Target: a mean nearest-neighbour distance of 2.4148 Å (tolerance 0.0020 Å) for PtSi4 (Ccce), adjusted through the pressure. Method: r2SCAN, VASP 6.6.1. Within this data set, the setting takes the values 0, 2.5, 5 and 7.5 GPa only.

The first run, at 0 GPa, gives 2.4446 Å.

It is known that pressure usually brings the atoms closer together. As the value so far is too high, the next run used 5 GPa and yielded 2.4143 Å.

This meets the target: 5 GPa, with 2.4143 Å, after two runs.

Interpolation between the runs places exactly 2.4148 Å at about 4.92 GPa.